### A search over biaxial strain in the (001) plane for a chosen minimum direct gap of Ba2HfTiO6 (Fm-3m)

To find the biaxial strain in the (001) plane at which Ba2HfTiO6 (Fm-3m) had a minimum direct gap of 4.488 eV, within 0.010 eV, a series of GLLB-SC calculations was run in GPAW. Before these calculations, the structures had been relaxed using PBE. The calculations were restricted to the settings -1.2, 0, +1.2 and +2.4 %, and no other values were accessible.

The search began at 0 %, which gave 4.616 eV. The value lay above the target, but one run did not indicate the direction of change. A second run at +2.4 % gave 4.356 eV.

A linear estimate from the last two runs put the target at about +1.2 %, so the next run was made at the nearest available setting, +1.2 %. It gave 4.484 eV. Since this fell within the tolerance, the search stopped after three runs.